## On the shear strain between [001] and [100] required for a chosen mean nearest-neighbour distance in GdYSi4 (I-4m2)

Using VASP at the PBEsol level, we search for the shear strain between [001] and [100] at which GdYSi4 (I-4m2) attains a mean nearest-neighbour distance of 2.5590 Å, to within 0.0008 Å. Runs are available exclusively at 0, +1.12, +2.25 and +3.38 %, and no intermediate settings were examined.

The search begins at 0 %, where the value is 2.5648 Å. With the extreme setting yielding an excessive value in the first run, the remaining candidates all lie on a single side. The subsequent calculation at +2.25 % returns 2.5543 Å. A linear estimate from the two latest runs gives approximately +1.2 %. Running at the nearest available setting, +1.12 %, yields 2.5595 Å. The target is reproduced within the tolerance, and the search terminates at this point.

The table below collects every run reported here, in the sequence in which it was performed.

| strain (%) | mean nearest-neighbour distance (Å) |
|---|---|
| 0 | 2.5648 |
| 2.25 | 2.5543 |
| 1.12 | 2.5595 |